Selection of a crystal with a target maximum atomic spin moment from crystals that contain platinum

A maximum atomic spin moment of 0.78 μB, within 0.09 μB, was sought among 16 crystals that contain platinum by calculating one candidate at a time with r2SCAN+rVV10 in VASP. Before the present calculations, all structures had been relaxed using PBEsol. Values of the density of states near the Fermi level, obtained in earlier calculations, are available for all candidates and are listed below.

```
candidate       structure  DOS within 0.2 eV of the Fermi level (states/eV per atom)
FeNi2Pt              Pmma                                                       0.56
FeCo2Ni4Pt          P-4m2                                                       0.76
Co2NiPt              Cmmm                                                       0.75
Fe2Co3Pt            P-3m1                                                       0.75
Fe2NiPt              Pmmm                                                       0.58
CoCu6Pt             P-6m2                                                       0.48
MnFe2Co5Pt2          P4mm                                                       0.58
Fe2CoPt              Pmmm                                                       0.80
MnFe2Pd5Pt2          P4mm                                                       0.76
CoNi2Pt              R-3m                                                       1.05
Fe2Pt                 R32                                                       0.82
MnFe2PtGe2           P3m1                                                       0.45
FePt               P4/mmm                                                       0.66
FeNi2Pt              R-3m                                                       0.97
NiCuPt       half-Heusler                                                       1.06
MnAgPtSn            F-43m                                                       0.32
```

Among crystals that contain platinum, a higher density of states near the Fermi level has been found in earlier results to go mostly with a smaller maximum atomic spin moment, and the choice of candidates was guided accordingly. A value of 4.03 μB was obtained for the first candidate, MnFe2Pd5Pt2. Too high a result led to the choice of a crystal with a higher density of states near the Fermi level, namely NiCuPt (1.06 states/eV per atom), which yielded 0.80 μB. The search was accordingly concluded, this crystal being the one that was looked for.